## Adjusting pressure to set the density of Al2GaSbAs2 (I-4m2)

The question is at which pressure the density of Al2GaSbAs2 (I-4m2) equals 4.57 g/cm³, to within 0.02 g/cm³. It is answered by r2SCAN+D3(BJ) calculations carried out in GPAW. Runs are available only at the following settings: 0, 2, 4 and 6 GPa.

First run: setting 4 GPa, result 4.68 g/cm³. As pressure raises the density, a value that is too high indicates on which side to continue. The next run uses 2 GPa and yields 4.56 g/cm³. The result agrees with the target of 4.57 g/cm³ within the tolerance. The search is complete after two runs. Interpolating between the calculated points, 4.57 g/cm³ corresponds to a setting of about 2.17 GPa.